### Sifting through crystals of space group C2/c in pursuit of a given minimum direct gap

Which of 12 crystals of space group C2/c has a minimum direct gap of 1.497 eV, to within 0.100 eV? To find out, the minimum direct gap is calculated for one candidate at a time with PBEsol in the unnamed code. The mean nearest-neighbour distance of every candidate is known from earlier calculations and is listed here.

| candidate | mean nearest-neighbour distance (Å) |
|---|---|
| Na2TiO3 | 2.0700 |
| Sr2ScNbO6 | 2.1125 |
| CaMgSi2O6 | 1.7337 |
| LaNbS4 | 2.4555 |
| Sr3Si2Sb4 | 2.7658 |
| Sr3Si2P4 | 2.5083 |
| Sr3Si2As4 | 2.6032 |
| Sc2GaN3 | 2.1720 |
| KAgSiO3 | 1.8855 |
| AsO2 | 1.8481 |
| Ca2VN3 | 1.9858 |
| Sc2AlN3 | 2.1239 |

Earlier results for crystals of space group C2/c show that those with a larger mean nearest-neighbour distance mostly have a smaller minimum direct gap, which helps to guide the choice.

The search opens with Sr2ScNbO6, and the result is 3.059 eV. The last result is too high. Going to a larger mean nearest-neighbour distance means LaNbS4, with 2.4555 Å, and its result is 0.357 eV. Too low, so we turn to a smaller mean nearest-neighbour distance, choosing Sc2GaN3 (2.1720 Å), which gives 1.446 eV. That settles it: this is the crystal that meets the target of 1.497 eV.